Among 12 crystals of space group Pm-3m that contain oxygen, which one has a density of states near the Fermi level close to 0.89 states/eV per atom? We accept anything within 0.03 states/eV per atom. Each run is an r2SCAN calculation in the unnamed code.

Here is the volume per atom of each candidate. We know these from earlier calculations.

```json
[
  {"candidate": "Sc3AlO", "volume per atom (Å³)": 16.7},
  {"candidate": "Sc3ZnO", "volume per atom (Å³)": 16.4},
  {"candidate": "Cd3HgO4", "volume per atom (Å³)": 13.4},
  {"candidate": "Sr3ZnO", "volume per atom (Å³)": 27.5},
  {"candidate": "SbO", "volume per atom (Å³)": 16.6},
  {"candidate": "Sc3InO", "volume per atom (Å³)": 17.4},
  {"candidate": "Ca3MgO", "volume per atom (Å³)": 24.4},
  {"candidate": "Y3AlO", "volume per atom (Å³)": 21.0},
  {"candidate": "La3GaO", "volume per atom (Å³)": 25.1},
  {"candidate": "Zr4O", "volume per atom (Å³)": 18.8},
  {"candidate": "Ti4O", "volume per atom (Å³)": 14.3},
  {"candidate": "Sr3GaO", "volume per atom (Å³)": 26.9}
]
```

Earlier results for crystals of space group Pm-3m that contain oxygen show a trend. Those with a larger volume per atom mostly have a higher density of states near the Fermi level. We use this to guide the choice.

The first candidate is La3GaO. Its density of states near the Fermi level comes out at 0.60 states/eV per atom. The result is too low, so the next volume per atom should be larger. Sr3ZnO has 27.5 Å³. It gives 0.87 states/eV per atom. This meets 0.89 states/eV per atom within the tolerance. So the search has found its crystal.